Effect of shear strain between [100] and [010] on the minimum direct gap of Sc2AlIn3N6 (C2/m)

We want the shear strain between [100] and [010] at which Sc2AlIn3N6 (C2/m) has a minimum direct gap of 3.39 eV, to within 0.01 eV. The runs below use TASK in GPAW. The structures used here were first relaxed with r2SCAN. The tabulated values were then calculated on those fixed structures. Keep in mind that the calculations are available at 0, +1.12, +2.25 and +3.38 % and at no other settings.

At 0 %, the result is 3.46 eV.
Starting from an extreme setting, the first result was too high. Settings on that side are exhausted by definition, so we move inward to +2.25 %. The result there is 3.39 eV.
The target is met at +2.25 %, with 3.39 eV.